## Biaxial strain in the (001) plane and the volume per atom of FeCo2Ni (Cmmm)

We search for the biaxial strain in the (001) plane that brings the volume per atom of FeCo2Ni (Cmmm) to 11.05 Å³ within 0.01 Å³, using MACE-MPA-0 in MACE 0.3.16. We can run calculations only at -1.5, -1, -0.5 and 0 %.

A first calculation at 0 % returns 11.19 Å³.

The current result is too high, and stretching a crystal usually gives it more volume. The search therefore tries −0.5 % next and obtains 11.12 Å³.

The straight line through the two latest runs hits the target at about −1.00 %. We take −1 %, the nearest setting, and obtain 11.05 Å³.

This lies within the tolerance around the target of 11.05 Å³, so the search stops after three runs.